### Search over pressure for a prescribed lattice parameter a of NbS2 (P6_3/mmc)

The aim here is to find the pressure for which NbS2 (P6_3/mmc) has a lattice parameter a of 3.290 Å, to within 0.004 Å. Calculations were carried out with GPAW 26.7.0 at the PBE+D3(BJ) level. Runs are available at 0, 2, 4, 6 and 8 GPa and at no other settings.

Starting at 0 GPa, we obtain 3.302 Å. Given that pressure usually shortens the lattice parameters, and that the value found so far is too high, the search continues at 4 GPa. The result there is 3.262 Å.

A linear estimate based on the last two points places the target near 1.2 GPa. We therefore ran at 2 GPa, the closest setting available, and obtained 3.281 Å. Although the target of 3.290 Å is bracketed by the results for the adjacent settings 0 GPa and 2 GPa, both lie outside the tolerance. Of the two, 2 GPa gives the closer value, 3.281 Å. Linear interpolation suggests that the target would be reached at roughly 1.1 GPa.